There are 11 crystals of space group P3m1 that contain nitrogen to choose from. The target is a mean nearest-neighbour distance of 1.89 Å, with a tolerance of 0.02 Å. The candidates are calculated one after another with LAK in VASP.

The mean atomic mass does not need to be calculated. The table lists it for every candidate.

\begin{tabular}{lr}
\hline
candidate & mean atomic mass (u) \\
\hline
AlBN2 & 16.5 \\
AlB2PN2 & 17.9 \\
GaInN2 & 53.1 \\
AlGaAsN & 46.4 \\
In2AsN & 79.6 \\
AlGaIn2N4 & 47.8 \\
Al3BN4 & 18.5 \\
Al3SbN2 & 38.5 \\
NbWCN & 75.7 \\
ScGaInN3 & 45.3 \\
HfTi4NbN6 & 45.6 \\
\hline
\end{tabular}

The choice of candidate follows earlier results. For crystals of space group P3m1 that contain nitrogen, the mean atomic mass and the mean nearest-neighbour distance mostly rise together.

For the first run, I chose AlBN2. Its calculated mean nearest-neighbour distance is 1.65 Å. Since the value is too low, the search moves to a higher mean atomic mass. The next candidate is Al3SbN2, with 38.5 u. It gives 2.04 Å. This is too high. The next choice is Al3BN4, which has a lower mean atomic mass of 18.5 u. Its result is 1.77 Å. After three runs, no matching crystal was found. The search rule and the earlier results set the expected mean atomic mass between 18.5 u and 38.5 u. However, no untried candidate has a mean atomic mass in this interval. The nearest result belongs to Al3BN4, with a value of 1.77 Å.